The question here is which pressure brings the lattice parameter c of InTlCo4 (P-6m2) to 4.9984 Å within 0.0030 Å, and we address it with LDA in GPAW. Because the runs could be performed only at 0, 2, 4 and 6 GPa, the search for the wanted value is restricted to these settings.

At 0 GPa, the initial run gives 5.0236 Å. The value so far was too high. Because pressure usually shortens the lattice parameters, the next run used 4 GPa, which gave 4.9896 Å. The target lies between the results at 0 GPa and 4 GPa, so the next run is at 2 GPa, between the two. It gives 5.0060 Å. Between 2 GPa and 4 GPa, two neighbouring settings, the result crosses 4.9984 Å, but neither value is close enough to count. The best available is 2 GPa, which gives 5.0060 Å. Interpolating linearly between the two suggests that the target would be met at about 2.9 GPa.